This search looks for the strain along [1-100] under uniaxial stress at which Si2Ge (P-3m1) reaches a maximum zone-centre phonon frequency without LO shift of 520.5 cm⁻¹, within 0.6 cm⁻¹. I ran the calculations with Tersoff in LAMMPS. I can only run calculations at the following settings: -2.4, -1.2, 0, +1.2 and +2.4 %.

Starting point: +1.2 %, result 516.7 cm⁻¹. With the value too low and only one run done, I chose +2.4 % as a probe. It gave 514.4 cm⁻¹. The linear estimate from the two latest runs is −0.8 %. Taking the nearest setting, −1.2 %, I obtained 520.7 cm⁻¹. At −1.2 % I obtained 520.7 cm⁻¹, which meets the target. In total I needed three runs.